## Maximum zone-centre phonon frequency without LO shift across a set of crystals that contain copper

We search 9 crystals that contain copper for a maximum zone-centre phonon frequency without LO shift of 199.56 cm⁻¹, within 10.00 cm⁻¹, calculating one candidate at a time with MACE-MPA-0 in MACE. Each candidate's mean atomic mass is known beforehand and is given here.

| candidate | mean atomic mass (u) |
|---|---|
| Cu4SeS3 (P3m1) | 53.67 |
| CuPd2 (I4/mmm) | 92.13 |
| CuAgO4 (Imma) | 39.24 |
| Mn3Cu5Ag2 (P4/mmm) | 69.83 |
| CdCu2O3 (P3m1) | 47.92 |
| MnCoCuPb (F-43m) | 96.15 |
| SrAl2Cu2O6 (I4/mcm) | 33.15 |
| TaAl2Cu (I-4m2) | 74.61 |
| Ni2CuSn (Ama2) | 74.91 |

Among crystals that contain copper, a higher mean atomic mass has mostly gone with a lower maximum zone-centre phonon frequency without LO shift in earlier results, and the search uses this as a guide. The first candidate is TaAl2Cu, with a maximum zone-centre phonon frequency without LO shift of 341.88 cm⁻¹. This lies above the target. With its higher mean atomic mass of 92.13 u, CuPd2 is calculated next and gives 201.30 cm⁻¹. This result lies within the tolerance, so this crystal is the one looked for.